Which of 13 crystals that contain aluminium has a formation energy of -0.955 eV/atom, within 0.100 eV/atom? To answer this, MACE-MPA-0 calculations in MACE were run for one candidate at a time. Each candidate's volume per atom, as obtained in earlier calculations, is given in the following table.

| candidate | structure | volume per atom (Å³) |
|---|---|---|
| AlInCd2O5 | P6_3/mmc | 13.629 |
| Al3Ga2InAs6 | P31m | 24.504 |
| AlGa4BN6 | P3m1 | 10.531 |
| Al3Ga2InN6 | P1 | 11.778 |
| LaSc3Al4O12 | Im-3m | 9.959 |
| Al2Ga2InSb5 | Imm2 | 30.988 |
| Al2PN | Pmc2_1 | 14.909 |
| Ti3AlNi4 | Im-3m | 13.271 |
| TaAlCo6 | P-6m2 | 11.858 |
| Al8CoCuRh2 | Cmmm | 16.233 |
| Al5Sb2As2P | C2 | 24.973 |
| LaScAlBiO6 | R3 | 13.310 |
| AlGaAg2S4 | I-42m | 21.860 |

For crystals that contain aluminium, earlier results indicated that the formation energy was mostly higher when the volume per atom was larger. Candidates were picked on that basis. Candidate 1, AlGaAg2S4, gave a formation energy of -0.613 eV/atom. Since the value exceeded the target, Al8CoCuRh2 was chosen for its smaller volume per atom of 16.233 Å³. Its result was -0.476 eV/atom. Al8CoCuRh2 did not follow the rule of thumb: its result moved away from the target. Factors besides the volume per atom played a part, and further candidates were calculated. Since the value exceeded the target, Ti3AlNi4 was chosen for its smaller volume per atom of 13.271 Å³. Its result was -0.412 eV/atom. For Ti3AlNi4, the value went the wrong way despite the rule of thumb. The volume per atom alone did not decide the outcome, and the search went on. Since the value exceeded the target, LaSc3Al4O12 was chosen for its smaller volume per atom of 9.959 Å³. Its result was -3.104 eV/atom. Since the value fell short of the target, TaAlCo6 was chosen for its larger volume per atom of 11.858 Å³. Its result was -0.181 eV/atom. From the last two points, a straight line gave about 11.355 Å³ for the volume per atom at the target. Al3Ga2InN6, with 11.778 Å³, was nearest among those left and gave -0.888 eV/atom. The match was found here, after six runs.